## Finding the biaxial strain in the (001) plane for a set mean nearest-neighbour distance in SiGeO4 (Cmmm)

The search varies the biaxial strain in the (001) plane until the mean nearest-neighbour distance of SiGeO4 (Cmmm) matches 1.8266 Å within 0.0030 Å, using rigid-ion Morse in LAMMPS. Runs are possible at -1, 0, +1 and +2 % only.

Starting at -1 %, the calculation gives 1.8215 Å.

The current value is too low. It is known that stretching a crystal usually moves its atoms apart. This points the search to 0 %, and the run there gives 1.8346 Å.

The search ends without a match. The results for -1 % and 0 %, two adjacent settings, enclose 1.8266 Å but both miss the tolerance. Of the two, -1 % comes closest with 1.8215 Å. Interpolating linearly between them gives an estimate of about -0.6 %.